The mean nearest-neighbour distance of Al3Ga3SbAs5 (Cm) is to be brought to 2.4477 Å, within 0.0010 Å, by choice of the biaxial strain in the (001) plane. Runs at several settings are calculated with GFN1-xTB in tblite. Runs can be performed at the following settings only: -1, 0, +1 and +2 %.

The search is started at -1 %, where 2.4374 Å results. It is known that stretching a crystal usually moves its atoms apart. With the current value too low, the search was therefore moved to 0 %, which gave 2.4474 Å. The target of 2.4477 Å is reached within the tolerance. No further settings were tried.